## Computational screening of crystals that contain aluminium by formation energy

Which of 9 crystals that contain aluminium has a formation energy of -2.18 eV/atom, within 0.10 eV/atom? We calculate formation energy for one candidate at a time, at the PBEsol level with the unnamed code. The table below lists the volume per atom of each candidate, known from earlier calculations.

\begin{tabular}{lrr}
\hline
candidate & structure & volume per atom (Å³) \\
\hline
BaHfAl2O6 & P4/mmm & 10.35 \\
HfNbAl3C4 & P-6m2 & 11.33 \\
Al2GaInS6 & Cm & 20.18 \\
CeAl3 & Cu3Au type & 19.85 \\
Al2Ga3BN6 & P3m1 & 10.01 \\
Al2In3Sb5 & Imm2 & 32.27 \\
ScAlBi2O6 & R3 & 12.98 \\
Sc3AlO6 & R3 & 10.69 \\
AlIn5As2P4 & P3m1 & 25.68 \\
\hline
\end{tabular}

Guided by earlier results for crystals that contain aluminium, in which a larger volume per atom mostly accompanies a higher formation energy, the search picks candidates accordingly.

For Al2In3Sb5, the first candidate, the calculated formation energy is -0.09 eV/atom.

A smaller volume per atom is needed, and CeAl3 (19.85 Å³) is calculated next, returning -0.33 eV/atom.

Since the value is too high, BaHfAl2O6 is tried next, having a smaller volume per atom of 10.35 Å³. It yields -2.95 eV/atom.

A straight line through the last two results puts the target at a volume per atom of about 13.14 Å³. Closest among those left is ScAlBi2O6 (12.98 Å³), which gives -2.14 eV/atom.

Since this agrees with the target of -2.18 eV/atom, the search ends with this crystal.